## Finding the pressure at which LiNbO3 (R-3) reaches a given minimum optical phonon frequency

We want to find the pressure that brings the minimum optical phonon frequency of LiNbO3 (R-3) to 176.94 cm⁻¹, with a tolerance of 0.50 cm⁻¹, using PBEsol calculations in VASP. In this exercise the calculations can be carried out only at the settings 0, 4, 8 and 12 GPa, so the answer must be chosen from among these values.

Our first run is made at 12 GPa, and it gives 179.26 cm⁻¹.

The value from the first run, made at an extreme setting, is too high. Because no setting lies further out on that side, the search must turn toward the others, and the next run, with 8 GPa, gives 176.77 cm⁻¹.

The result lies within the tolerance, and the search for 176.94 cm⁻¹ is complete after two runs.

An interpolation between the runs places the exact value of 176.94 cm⁻¹ at about 8.27 GPa.